We look for a crystal with a volume per atom of 16.7 Å³, within 0.2 Å³, among 13 crystals that contain platinum. Each candidate is calculated separately with r2SCAN, using the unnamed plane-wave code.

The following table lists the candidates together with their known mean atomic mass.

| candidate | mean atomic mass (u) |
|---|---|
| Ta8Ni3Pt (I4/m) | 152 |
| Zr2Ni2PtRuSi4 (C222) | 71 |
| Ta3AgPtW3 (Pmmm) | 175 |
| Co2PtSi6 (Immm) | 53 |
| Al2PtRh (C2/m) | 88 |
| MnNi2PtMo4 (P4/mmm) | 94 |
| PtIrSi2 (Pmn2_1) | 111 |
| Al7Pt (Fm-3m) | 48 |
| In2Pt (I4/mcm) | 142 |
| Co2NiPt5 (I4/mmm) | 144 |
| LaPt5 (P6/mmm) | 186 |
| Ga3Pt2 (P-3m1) | 120 |
| TaPt3 (Cu3Au type) | 192 |

The search is guided by a trend seen in earlier results for crystals that contain platinum, where a higher mean atomic mass mostly comes with a larger volume per atom. The search starts with PtIrSi2. Its calculated volume per atom is 14.6 Å³. The value is below the target. The next candidate therefore has a higher mean atomic mass: Ta8Ni3Pt, at 152 u, gives 16.0 Å³. A straight line through the last two results puts the target at a mean atomic mass of about 172 u. Of the crystals left, Ta3AgPtW3 comes nearest (175 u), and it gives 16.6 Å³. That value is close enough to the target of 16.7 Å³, so this crystal is the one sought.